The share of Se replaced by S at which CdSe (zinc blende) reaches a set longitudinal speed of sound

At which share of Se replaced by S does the longitudinal speed of sound of CdSe (zinc blende) come to 3.87 km/s, within 0.03 km/s? The search answers this with PBEsol calculations in Quantum ESPRESSO. Calculations are available only at 0, 25, 50, 75 and 100 %.

At 25 %, the first run gives 3.72 km/s.
The value so far is below the target. The direction of change is not yet known. A second run at 50 % gives 3.85 km/s.
The tolerance is met. The search took two runs in total.